This example searches among 11 crystals that contain bismuth. The goal is a shear modulus of 24.58 GPa, within 2.00 GPa. Each run calculates one candidate with PBEsol in the unnamed plane-wave code.

Each candidate's mean nearest-neighbour distance is known from earlier calculations and is shown in the table.

```
candidate,mean nearest-neighbour distance (Å)
Ba2Ag2BiP (P-6m2),2.9551
V4Fe4BiAs3 (P-43m),2.3748
LaScFeBiO6 (R3),2.0706
BiVO4 (P4/nbm),1.8507
Li4TaV2BiO12 (R3),1.8670
La4Pt4Bi3Sb (P-43m),2.9417
K2TaBiO6 (P4/mmm),2.1766
YPdBi (half-Heusler),2.8689
GaBi (zinc blende),2.7425
In2BiSbTe4 (C2/m),3.1239
Sr2Ca2BiSbO (I4mm),2.7565
```

Earlier results for crystals that contain bismuth show that those with a larger mean nearest-neighbour distance mostly have a lower shear modulus. We use this to choose the next candidate.

First we calculate K2TaBiO6. This gives 98.90 GPa.

This is too high. So we pick a crystal with a larger mean nearest-neighbour distance: In2BiSbTe4, with 3.1239 Å. It gives 25.28 GPa.

The search ends here, since this crystal is the one we looked for.